For Al2GaAsP2 (Cm), we look for the share of Al replaced by In at which the lattice parameter c comes to 8.1935 Å, within 0.0200 Å. Each run is a calculation with PBEsol in the unnamed code. Calculations are available only at the following settings: 0, 25, 50, 75 and 100 %.

A first run at 50 % yields 8.0121 Å.

This lies below the target. To learn which way the value moves, we add a run at 100 %, and it gives 8.1849 Å. The search therefore ends after two runs, since the result is within the tolerance.